The question addressed by these PBEsol calculations in Quantum ESPRESSO 7.5 is at which pressure the lattice parameter a of Zr2CS (P6_3/mmc) equals 3.39 Å, within a tolerance of 0.01 Å. Runs can be performed at 0, 2.5, 5 and 7.5 GPa, and at no settings in between.

We start at 5 GPa, where the calculation yields 3.35 Å.

At this point the result is too low. It is known that pressure usually shortens the lattice parameters. This points the search toward 2.5 GPa, where the value is 3.37 Å.

According to a straight line through the previous two runs, the target lies at about 0.0 GPa. At 0 GPa, the setting closest to this, the calculation gives 3.39 Å.

The result lies within the tolerance, and the search is complete after three runs.